Calculations with MS2 in VASP are used to identify which of 8 crystals that contain gallium has an effective electron mass of 0.388 mₑ, to within 0.010 mₑ. They are done one candidate at a time. All structures were first relaxed with PBE, and the calculations were then performed on them. Values of the band gap from earlier calculations are available for all candidates and are listed below.

```
candidate           band gap (eV)
Lu4AlGa3O12 (R3)             3.46
Lu4Al3GaO12 (R3)             4.07
LiMg6GaO8 (P4/mmm)           2.69
AlGaIn2As2P2 (P1)            0.79
Al7GaN8 (P3m1)               3.55
Ga3InN4 (Pm)                 0.81
AlGa4N5 (I-4m2)              1.98
ScGaInN3 (P3m1)              0.86
```

In earlier results for crystals that contain gallium, the band gap and the effective electron mass mostly rise together: a larger band gap goes with a larger effective electron mass. This is used to select the next candidate. The calculation for Lu4AlGa3O12, the first candidate, yields 0.332 mₑ. The result falls short of the target. The next candidate therefore has a larger band gap: Lu4Al3GaO12 (4.07 eV), which gives 0.391 mₑ. Since this is within the tolerance, this crystal is the one that was looked for.